### Biaxial strain in the (001) plane needed for a chosen density in Ta3WO8 (Cmmm)

The density of Ta3WO8 (Cmmm) should come to 9.87 g/cm³, within 0.02 g/cm³. I search over the biaxial strain in the (001) plane, with PBE in VASP 6.6.1. Only 0, +1, +2 and +3 % can be computed, so I stay with those.

At 0 % the result is 9.98 g/cm³.

So far the result is too high. I know that stretching a crystal usually lowers its density. That points to +1 %, and there I got 9.87 g/cm³. That is within the tolerance, so I stop here.